The task is to find, among 12 crystals of space group P-4m2, one with a formation energy of −3.03 eV/atom within 0.10 eV/atom. Each candidate is calculated in turn with SevenNet-0 in SevenNet. Known mean nearest-neighbour distances of the candidates, from earlier calculations, are listed below.

| candidate | mean nearest-neighbour distance (Å) |
|---|---|
| ZrHfSe4 | 2.749 |
| Hf3TiO8 | 2.031 |
| Na2MnZnAs2 | 2.761 |
| CuSbTe2 | 2.691 |
| TiSi3O8 | 1.639 |
| Si2SnCO8 | 1.539 |
| ScInN2 | 2.132 |
| Na2MnZnSb2 | 2.952 |
| Na2MnZnP2 | 2.644 |
| Zr2Hf2Si3GeO16 | 1.748 |
| FeNi3Pd3Pt | 2.635 |
| Ga6AsP5 | 2.393 |

For crystals of space group P-4m2, earlier results suggest that a larger mean nearest-neighbour distance mostly comes with a higher formation energy. The candidates are picked with this in mind.

Starting with Na2MnZnSb2, the result is −0.23 eV/atom. Since the value is too high, the search moves to a smaller mean nearest-neighbour distance. The choice is Zr2Hf2Si3GeO16 (1.748 Å), which gives −3.02 eV/atom. That matches the target of −3.03 eV/atom, and the search stops after two runs.